Mean nearest-neighbour distance of B6P (R-3m) as a function of biaxial strain in the (10-10) plane

The question addressed here is at which biaxial strain in the (10-10) plane the mean nearest-neighbour distance of B6P (R-3m) comes to 1.740 Å within 0.002 Å. Calculations with PBEsol in Quantum ESPRESSO provide the answer. Runs can be carried out at -2, -1, 0, +1 and +2 %, and at no other setting.

The opening run is made at 0 % and gives 1.762 Å. The value obtained so far is too high. Since stretching a crystal usually moves its atoms apart, the next run uses -1 %, which gives 1.751 Å.

A linear estimate from the last two results places the target near -2.0 %. The closest setting available, -2 %, yields 1.740 Å. The target of 1.740 Å is thereby met within the tolerance, and the search ends after three runs.